## Search for the pressure that gives TaSbO5 (I4mm) a target lattice parameter c

The question is at which pressure the lattice parameter c of TaSbO5 (I4mm) reaches 8.794 Å, within 0.020 Å. Calculations with PBEsol in VASP answer it. The set of accessible settings is limited to 0, 2, 4 and 8 GPa.

The search starts at 4 GPa. The result is 9.033 Å. The last result was too high. It follows from physics that pressure usually shortens the lattice parameters. The search accordingly proceeds to 8 GPa. The run gives 8.793 Å. This matches the target of 8.794 Å closely enough. The search ends. By interpolation, the setting for exactly 8.794 Å is about 7.98 GPa.